Question: which of 11 crystals of space group P3m1 has a minimum optical phonon frequency of 24 cm⁻¹, within 1 cm⁻¹? The minimum optical phonon frequency is calculated for one candidate at a time, with PBE+D3(BJ) in VASP. For each candidate the table gives the mean atomic mass, which is known beforehand.

```
candidate	mean atomic mass (u)
Hf3Se2S4	91.3
Zr2Se3S	75.2
Bi2Te2ICl	139.3
Ag4I3Cl	106.0
CrWSe2S2	76.3
TiAsCl	52.7
Sc2Te2ICl	84.6
ZrPtS4	69.1
W2Te3Se	138.2
Sn2I3Br	116.3
LaInTe3	127.3
```

Earlier results for crystals of space group P3m1 show that those with a higher mean atomic mass mostly have a lower minimum optical phonon frequency. This guides the choice. Starting with Ag4I3Cl, the minimum optical phonon frequency comes out at 18 cm⁻¹. The result lies below the target. The next candidate therefore has a lower mean atomic mass: Hf3Se2S4, at 91.3 u, which gives 20 cm⁻¹. The last two results, joined by a straight line, point to a mean atomic mass of about 61.9 u. Taking ZrPtS4, at 69.1 u, gives 27 cm⁻¹. Linear estimate: target at a mean atomic mass near 78.6 u. Of the remaining candidates, CrWSe2S2 at 76.3 u comes closest. Result: 32 cm⁻¹. The rule of thumb fails for CrWSe2S2: its result lies further off. The mean atomic mass is only a rough guide. To bring the value down, Sc2Te2ICl is chosen (mean atomic mass 84.6 u, higher). Result: 25 cm⁻¹. Close enough to 24 cm⁻¹, so this crystal is the answer. Stopped after five runs.